# TaNbO5 (P2/m): determination of the biaxial strain in the (100) plane required for a specified density

The task is to find the biaxial strain in the (100) plane at which the density of TaNbO5 (P2/m) reaches 4.95 g/cm³, to within 0.01 g/cm³. Calculations with PBEsol in VASP are used to answer it. Runs are limited to -1.5, -1, -0.5 and 0 %, and no intermediate settings are available.

A first calculation at 0 % yields 4.85 g/cm³. The result stands too low, and stretching a crystal usually lowers its density. On that basis -0.5 % is chosen next and gives 4.90 g/cm³. On a linear estimate the target lies at roughly -1.00 %, so the next run was at -1 %. It gives 4.95 g/cm³. The value falls within tolerance, which concludes the search after three runs.